For AlGa3B4P4N4 (P-6m2), the density should reach 3.181 g/cm³, within 0.009 g/cm³. The biaxial strain in the (0001) plane needed is found with PBE+D3(BJ) in VASP 6.6.1. Calculations are available only at 0, +1, +2 and +3 %.

The search starts at 0 %, which gives 3.250 g/cm³. The value so far is too high. Since stretching a crystal usually lowers its density, the next setting is +2 %, which gives 3.127 g/cm³. Through the last two results, a straight line meets the target at about +1.1 %, so the next run is at +1 %. It gives 3.187 g/cm³. The search therefore ends, since the result is within the tolerance.